The task is to determine the biaxial strain in the (0001) plane at which the density of ZnCdO2 (P3m1) reaches 6.197 g/cm³, within 0.008 g/cm³. This is addressed by calculations with PBE in GPAW. Calculations are available only at the following settings: -2.25, -1.5, -0.75 and 0 %.

The first run, at 0 %, gives 6.032 g/cm³. With the result too low, the next setting is chosen on the side indicated by physics: stretching a crystal usually lowers its density. The run at −0.75 % returns 6.085 g/cm³. Drawing a straight line through the two most recent results gives an estimate of about −2.33 %. At −2.25 %, the nearest setting available, the value is 6.198 g/cm³. The result is close enough to the target, and the search stops after three runs.